We seek the biaxial strain in the (001) plane at which the minimum direct gap of HfSiSn2O8 (Cmmm) reaches 1.485 eV within 0.020 eV, using calculations with PBE in SIESTA. Calculations are available only at -1.5, 0, +1.5 and +3 %.

The first run, at -1.5 %, gives 1.799 eV. The first run, at the limit of the available settings, gave too high a value. Only the settings on one side are left, and 0 % is tried next: 1.629 eV. A linear estimate from the last two runs puts the target at about +1.3 %. The nearest setting available is +1.5 %, which gives 1.474 eV. This is within tolerance of the target, and the search ends.